The question for Co2SiGe (P2_1) is at which thickness of a film with (001) faces its mean nearest-neighbour distance reaches 2.273 Å, within 0.002 Å. We are answering it with PBEsol calculations in VASP. The available settings are 4.5, 9, 13.5 and 17.9 Å, and nothing in between can be run.

First up is the run at 17.9 Å, which gives 2.298 Å.

A value that is too high from the very end of the range narrows things down to one side. Our next run therefore used 9 Å, and it returned 2.273 Å. With that inside the tolerance, we can stop. The search used two runs altogether.